Matching the in-plane stress of AlGaCu2O4 (Imm2) to a target value through the biaxial strain in the (001) plane

The biaxial strain in the (001) plane at which the in-plane stress of AlGaCu2O4 (Imm2) reaches -2.15 GPa, within 0.40 GPa, is sought by calculations with PET-OMat-S in UPET. Calculations are available for -1, -0.5, +0.5 and +1 % only.

The search is started at +0.5 %, which gives 1.99 GPa.
The result is too high, and more stretching needs more tensile stress. The next setting is therefore -1 %, for which -4.11 GPa is obtained.
A linear estimate from the last two runs places the target at about -0.52 %, so the nearest available setting, -0.5 %, is used. It gives -1.98 GPa.
This result lies within the tolerance, so no further runs are made.